**A search of crystals with the rock-salt structure that contain bromine for a given density**

We seek, among 8 crystals with the rock-salt structure that contain bromine, a crystal whose density is 3.113 g/cm³ to within 0.100 g/cm³. Each candidate is calculated in turn using PBE in VASP. Each candidate's mean atomic mass, known in advance, is given below.

```json
[
  {"candidate": "LiBr", "mean atomic mass (u)": 43.4},
  {"candidate": "AuBr", "mean atomic mass (u)": 138.4},
  {"candidate": "RbBr", "mean atomic mass (u)": 82.7},
  {"candidate": "AgBr", "mean atomic mass (u)": 93.9},
  {"candidate": "CsBr", "mean atomic mass (u)": 106.4},
  {"candidate": "KBr", "mean atomic mass (u)": 59.5},
  {"candidate": "TlBr", "mean atomic mass (u)": 142.1},
  {"candidate": "NaBr", "mean atomic mass (u)": 51.4}
]
```

The choice is guided by a trend seen in earlier results for crystals with the rock-salt structure that contain bromine: a higher mean atomic mass mostly comes with a higher density.

1. The first candidate is KBr. Its density comes out as 2.618 g/cm³.
2. The result is below target, so a higher mean atomic mass is called for. RbBr has 82.7 u and comes out at 3.173 g/cm³.

The result meets the target of 3.113 g/cm³, so this is the crystal that was looked for.